We have 9 crystals that contain aluminium, and we want to find one with an estimated Vickers hardness of 14.0 GPa, within 0.4 GPa. The estimated Vickers hardness is calculated with PET-OMAD-S in UPET 0.3.1, one candidate at a time.

Earlier calculations give us the formation energy of every candidate. These values are collected in the following table.

| candidate | structure | formation energy (eV/atom) |
|---|---|---|
| AlGa5N6 | Cm | −0.756 |
| Al2Ga2InAs5 | Cm | −0.328 |
| InAlSb2 | P-4m2 | −0.089 |
| Al4Sb3P | Amm2 | −0.181 |
| Al5GaIn6As2P10 | P1 | −0.347 |
| AlIn2SbAs2 | Cm | −0.197 |
| Al2AsP | P2_13 | −0.366 |
| AlGa3In2N6 | Cm | −0.522 |
| AlGa3SbAs3 | Cm | −0.269 |

Among crystals that contain aluminium, a higher formation energy mostly goes together with a lower estimated Vickers hardness, as earlier results show. This gives us a useful hint for choosing the next candidate. Our first choice is InAlSb2, and the calculation gives 3.6 GPa. Since the value is too low, a crystal with a lower formation energy is chosen next. This is AlGa3In2N6, with −0.522 eV/atom, and it gives 12.1 GPa. Too low, so next comes AlGa5N6 with a lower formation energy of −0.756 eV/atom, giving 15.6 GPa. The search has now run its course without finding the crystal it was looking for. Based on the results and the rule we followed, the formation energy of that crystal should lie between −0.756 eV/atom and −0.522 eV/atom. The remaining candidates all lie outside this range. For reference, the closest result was that of AlGa5N6, at 15.6 GPa.